The question is which of 11 crystals of space group R3 has a band gap of 3.89 eV, within 0.20 eV. The band gap is calculated with PBE in Quantum ESPRESSO, one candidate at a time. Known values of the formation energy from earlier calculations are listed for all candidates.

| candidate | formation energy (eV/atom) |
|---|---|
| AlIn6Sb7 | -0.1293 |
| Mg2HfGeO6 | -2.6037 |
| BaCo2SbAsO8 | -1.3264 |
| Y2AlGaO6 | -2.8112 |
| V3GaO6 | -1.9323 |
| HfZn2SiO6 | -2.2966 |
| YScAl2O6 | -3.1800 |
| Sc2TiBiO6 | -2.7205 |
| Lu4Al3GaO12 | -3.0573 |
| Zn4Ni3Pt | -0.2075 |
| Li2BiSbO6 | -1.3970 |

The choice of candidates relies on earlier results for crystals of space group R3. There, the band gap mostly falls as the formation energy rises. Those with a higher formation energy mostly have a smaller band gap.

1. Run 1: Zn4Ni3Pt. Result: 0.00 eV.
2. The last result is too low. A crystal with a lower formation energy is next. This is HfZn2SiO6, with a formation energy of -2.2966 eV/atom. It gives 3.28 eV.
3. By a straight line through the last two points, the target needs a formation energy of about -2.6851 eV/atom. Of the remaining crystals, Sc2TiBiO6 is closest with -2.7205 eV/atom. It yields 0.17 eV.
4. With Sc2TiBiO6, the value moved the wrong way. So the formation energy alone does not decide the outcome. Since the value is too low, YScAl2O6 follows. Its formation energy of -3.1800 eV/atom is lower. The calculation gives 4.66 eV.
5. The last two results define a straight line. It reaches the target near a formation energy of -3.1012 eV/atom. Lu4Al3GaO12 is the nearest candidate left, at -3.0573 eV/atom. It gives 3.87 eV.

Its value meets the target of 3.89 eV within the tolerance. The search stops with this crystal.